Among 10 point defects in crystals that contain silicon, which one has a substitution energy equal to 1.34 eV, to within 0.09 eV? We answer this by calculating the substitution energy of candidates in turn, using PBE in the unnamed code.

The following table lists the change in volume per atom of the candidates, as found in earlier calculations.

```
candidate,crystal structure,defect,change in volume (%)
Ti2Ta2Si3Ge,Pm,"Ga-doped, cell of 32 atoms",-0.100
Si7Sn,P-43m,"Bi-doped, cell of 32 atoms",2.297
HfMoSi2C4,P3m1,"Fe-doped, cell of 32 atoms",-1.842
Si6GeC5,Cm,"As-doped, cell of 36 atoms",4.164
ZnAg6Si,Pmm2,"In-doped, cell of 32 atoms",2.002
Mg2SiSnN4,I-4,"S-doped, cell of 40 atoms",3.851
TiSi2,Fddd,"In-doped, +2.4% biaxial strain in the (001) plane, cell of 36 atoms",0.851
SiSn,Pmma,"S-doped, cell of 32 atoms",-2.234
Ni4Si3Ge,R3,"Fe-doped, cell of 32 atoms",-0.760
SiGe2Sn3N8,Pm,"V-doped, cell of 42 atoms",-0.839
```

We are guided by earlier results for point defects in crystals that contain silicon: within this group, a larger change in volume per atom mostly goes with a higher substitution energy.

1. For the first candidate, As-doped Si6GeC5, we obtain a substitution energy of 1.49 eV.
2. Too high, so a smaller change in volume per atom is wanted. We take Bi-doped Si7Sn (2.297 %), which yields 1.39 eV.

This is the crystal that meets the target of 1.34 eV, and we stop after two runs.